For AlGaO3 (P2_1), the question is which share of O replaced by N gives a lattice parameter a of 5.7153 Å within 0.0050 Å. Each run is a MACE-MPA-0 calculation in MACE. The entries for this crystal cover 0, 5.56, 8.33 and 16.67 % and no other settings.

At 16.67 %, the starting point, the result is 5.8116 Å. A value above the target at the end of the range leaves only one direction open. The run with 5.56 % comes next and gives 5.7255 Å. Right direction, not far enough: the next run is at 0 %, giving 5.7129 Å. The result lies within the tolerance, and the search stops here. By interpolation between runs, 5.7153 Å corresponds to roughly 1.06 %.